## Which of the crystals of three elements has the wanted minimum direct gap

We search 16 crystals of three elements for one whose minimum direct gap equals 1.771 eV within 0.100 eV. Each candidate in turn gets a calculation with AM05 in SIESTA. A relaxation with r2SCAN precedes these calculations and supplies the structures. We start from the mean atomic mass of each candidate, which the table gives:

```
candidate  structure  mean atomic mass (u)
Ca3SeS2        P-3m1                    44
Zr3Si3N8          R3                    34
Ga5InN6           R3                    46
TiSiO4        P6_3mc                    23
Si3Ge3N8          R3                    30
HfTiO4          Pmmn                    48
Rb6Br4O         R-3c                    77
Sc3InN4       I4/mmm                    38
HfSi3O8         C2/m                    33
CaTiO3        I4/mcm                    27
YAl2N3        P2_1/m                    31
Sc5InN6         Cmmm                    35
GaAlAs2       Pmc2_1                    62
ScAlO3          Imma                    24
Hf3Si3N8          C2                    52
AlAgO2          R-3m                    42
```

The choice follows a trend from earlier results for crystals of three elements: those with a higher mean atomic mass mostly have a smaller minimum direct gap.

For ScAlO3, the first candidate, the calculated minimum direct gap is 3.468 eV. A higher mean atomic mass should bring the value down, so we try HfTiO4 (48 u) and find 2.258 eV. The last two points, on a straight line, place the target near a mean atomic mass of 58 u. We choose GaAlAs2, whose mean atomic mass of 62 u comes closest, and obtain 1.157 eV. Joining the last two results by a straight line, we expect the target at a mean atomic mass of about 54 u. Hf3Si3N8, at 52 u, lies nearest and gives 1.770 eV. This value meets the target of 1.771 eV, so the search has found its crystal.